At which biaxial strain in its plane does the ionisation energy of Bi2TeSe2 (single layer) reach 6.16 eV, within 0.01 eV? Answered by HSE06@PBE calculations in GPAW. Before these runs, each structure was relaxed with PBE. Choice of setting is restricted to -2, -1, 0, +1 and +2 %.

First run at 0 %: 6.27 eV. The result is too high. To find the direction, a run at −2 % follows: 6.16 eV. That meets the target of 6.16 eV within tolerance after two runs. Search complete.